We look among 9 crystals of space group P3m1 that contain arsenic for a band gap of 0.268 eV, within 0.040 eV. The band gap is computed for a single candidate at a time, using RPBE in GPAW 26.7.0. Earlier calculations give the mean nearest-neighbour distance of each candidate. The table lists them.

```
candidate  mean nearest-neighbour distance (Å)
Al2GaAs3                                 2.504
InBAs2                                   2.271
Al2SbAs                                  2.564
In2SbAs                                  2.756
AlInAsP                                  2.477
Ga2SbAs                                  2.578
Al3As2P                                  2.450
Al2InAs3                                 2.526
GaInAs2                                  2.573
```

For crystals of space group P3m1 that contain arsenic, earlier results point one way. When the mean nearest-neighbour distance is larger, the band gap is mostly smaller. That helps decide which candidate to try.

1. Al2GaAs3 comes first. It gives 0.901 eV.
2. To bring the value down, we need a larger mean nearest-neighbour distance. Ga2SbAs has 2.578 Å and gives 0.000 eV.
3. A straight line through the last two results puts the target at a mean nearest-neighbour distance of about 2.556 Å. Of the crystals left, Al2SbAs comes closest, at 2.564 Å. It gives 0.291 eV.

This is the crystal the search was looking for.